At which biaxial strain in the (001) plane does Ti2NbVSi4 (Pmmm) have a density of 5.309 g/cm³, within 0.010 g/cm³? We answer this question with PBEsol calculations in VASP. The calculations are possible at -3, -1.5, 0, +1.5 and +3 % and at no other setting.

At 0 %, our first run yields 5.163 g/cm³. The current value is too low, and stretching a crystal usually lowers its density. The next setting is therefore −1.5 %. It returns 5.227 g/cm³. A straight line through the last two runs reaches the target at about −3.4 %. The nearest available setting is −3 %, which gives 5.304 g/cm³. Since the value is within the tolerance, the search ends.